Using PBE in VASP, I searched for the biaxial strain in the (001) plane at which MgZnAl4O8 (F-43m) has a minimum direct gap of 4.07 eV, with a tolerance of 0.02 eV. In practice, runs were possible at the following settings and no others: 0, +1.2, +2.4 and +3.6 %.

The first run, at +3.6 %, gives 3.97 eV. The first run used the setting at one end of the available range, and the value it gave was too low. This meant that only the settings on one side of it were left to try, so the next run used +1.2 %, which gave 4.20 eV.

A linear estimate from the last two runs puts the target at roughly +2.6 %, so the next run was at +2.4 %, the closest setting available. It gives 4.08 eV. The result is within the tolerance of the target, so the search finished after three runs.

The table below lists all of the runs described above, in the order in which they were carried out.

| strain (%) | minimum direct gap (eV) |
|---|---|
| 3.6 | 3.97 |
| 1.2 | 4.20 |
| 2.4 | 4.08 |